Matching the mean nearest-neighbour distance of SnS2 (CdI2 type) to a target by changing the biaxial strain in the (0001) plane

At which biaxial strain in the (0001) plane does the mean nearest-neighbour distance of SnS2 (CdI2 type) reach 2.600 Å, within 0.002 Å? We answer this with PBE+D3 calculations in CP2K 2026.2. Runs are possible only at -2, -1, 0, +1 and +2 %.

At 0 %, the first run gives 2.610 Å.

The value so far is too high. Since stretching a crystal usually moves its atoms apart, the next setting is -1 %. It gives 2.599 Å. This value is within the tolerance of the target. The search took two runs in total.